# Finding a crystal with a set formation energy among crystals that contain zinc

Question: which of 12 crystals that contain zinc reaches a formation energy of -0.8576 eV/atom, within 0.0900 eV/atom? I compute candidates one by one using r2SCAN+D3(BJ) in the unnamed plane-wave code. The table shows the mean atomic mass, which is known for all candidates.

| candidate | mean atomic mass (u) |
|---|---|
| ZrTiZn2O6 (C2/m) | 36.58 |
| LiZnAuSn (F-43m) | 97.00 |
| Zn2GaCuS4 (I-42m) | 49.03 |
| Mg2ZnCdSe4 (Pm) | 67.79 |
| ZnSiSe3 (R-3) | 66.08 |
| Zn3CdS4 (Amm2) | 54.60 |
| ScZnGaO4 (Imma) | 34.87 |
| ZnSnN2 (P-6m2) | 53.03 |
| ZnGa2O4 (spinel) | 38.40 |
| MgZn2Te3 (Imm2) | 89.64 |
| ZnGaIn3CdO8 (R3m) | 51.43 |
| ZnCdCl4 (C2/m) | 53.27 |

Within crystals that contain zinc, earlier results link a higher mean atomic mass to a higher formation energy in most cases. I let this steer the search. My first run is for ZnSnN2. The formation energy is 0.7017 eV/atom. That is too high, so I turn to a crystal with a lower mean atomic mass: ScZnGaO4, at 34.87 u. It gives -2.6010 eV/atom. A linear estimate places the target at about 44.46 u in mean atomic mass. Among the remaining crystals, Zn2GaCuS4 (49.03 u) is nearest. Its result is -0.8971 eV/atom. It matches the target of -0.8576 eV/atom, and I stop after three runs.